Setting the minimum direct gap of MgSe (rock salt) by strain along [111] under uniaxial stress

The target is a minimum direct gap of 2.357 eV for MgSe (rock salt), within 0.010 eV. I varied the strain along [111] under uniaxial stress and calculated each setting with PBEsol in FLEUR MaX-R8.1. I took structures that had already been relaxed with r2SCAN. Any run would have to use one of -4.5, -3, -1.5 and 0 %.

I started at 0 %. That gives 2.426 eV. My first run sat at the very end of the available settings. Its value came out too high. So the search can only move in one direction. I ran -1.5 % next. The result is 2.362 eV. This is close enough to 2.357 eV. The search ends after two runs.